One of 11 films that contain aluminium with an ionisation energy of 5.17 eV, within a tolerance of 0.03 eV, is sought. The candidates are calculated in turn with PBE, using GPAW 26.7.0. Values of the band gap are available from earlier calculations for all candidates and are summarised in the following table.

```
candidate          crystal structure    film  band gap (eV)
AlAs(110)                zinc blende  18.2 Å           0.97
Al4Bi2SbP(11-20)                P3m1   4.3 Å           1.56
AlAuO2(10-10)               P6_3/mmc  12.7 Å           0.26
YAlO3(11-20)                    R-3c  10.6 Å           4.01
Al2AsP(11-20)                   P3m1   7.9 Å           1.83
Al3Ga2Sb3As2(010)                 Cm   6.4 Å           0.21
AlGa4As5(100)                    I-4  18.2 Å           0.82
Al3GaAs3P(010)                    Cm   6.0 Å           0.38
AlGa2As2P(010)                  Imm2   8.0 Å           1.16
AlB2AsP2(11-20)                 P3m1   3.5 Å           1.52
Ga3AlAs4(11-20)                 P3m1  10.1 Å           1.26
```

Among films that contain aluminium, earlier results indicate that the ionisation energy is mostly higher where the band gap is larger. The candidates are selected with this in mind. The first candidate is Al2AsP(11-20), for which an ionisation energy of 5.67 eV is obtained. Since the value exceeds the target, a candidate with a smaller band gap is chosen, namely AlGa4As5(100) (0.82 eV). The calculation yields 4.42 eV. If the last two results are joined by a straight line, the target corresponds to a band gap of about 1.43 eV. Among the remaining crystals, AlB2AsP2(11-20), at 1.52 eV, lies nearest. It yields 5.64 eV. A straight line through the last two results places the target at a band gap of about 1.25 eV. Of the candidates left, Ga3AlAs4(11-20) comes nearest, with 1.26 eV, and it gives 5.19 eV. This crystal meets the target of 5.17 eV within the tolerance and is thus the one that was sought. The search required four runs.